### Matching a target bulk modulus within a set of crystals of space group P4/nmm

Suppose we need a crystal with a bulk modulus of 27.3 GPa, within 6.0 GPa, and we have 8 crystals of space group P4/nmm to choose from. The bulk modulus is calculated with PBEsol in the unnamed plane-wave code, one candidate at a time. The table below lists the mean nearest-neighbour distance of all candidates, taken from calculations done earlier.

```json
[
  {"candidate": "NiPtGe", "mean nearest-neighbour distance (Å)": 2.3847},
  {"candidate": "HfNbC2", "mean nearest-neighbour distance (Å)": 2.2319},
  {"candidate": "WSiGe", "mean nearest-neighbour distance (Å)": 2.5962},
  {"candidate": "CaGaO", "mean nearest-neighbour distance (Å)": 2.4043},
  {"candidate": "KAgTe", "mean nearest-neighbour distance (Å)": 3.0803},
  {"candidate": "TiNbCu", "mean nearest-neighbour distance (Å)": 2.6578},
  {"candidate": "LaSnO", "mean nearest-neighbour distance (Å)": 2.6028},
  {"candidate": "LaPbO", "mean nearest-neighbour distance (Å)": 2.6449}
]
```

Earlier results for crystals of space group P4/nmm show that those with a larger mean nearest-neighbour distance mostly have a lower bulk modulus, and we can use this to guide our choice.

1. A first calculation for LaPbO gives 61.7 GPa.
2. Since the result is too high, the next candidate should have a larger mean nearest-neighbour distance. TiNbCu, at 2.6578 Å, gives 153.2 GPa.
3. The result for TiNbCu has moved away from the target, against our rule of thumb, which shows that the mean nearest-neighbour distance is not all that matters. We continue the search from here. To bring the value down toward the target, we pick a crystal with a larger mean nearest-neighbour distance, namely KAgTe with 3.0803 Å. It yields 26.0 GPa.

This crystal therefore meets the target of 27.3 GPa within the tolerance, and the search stops after three runs.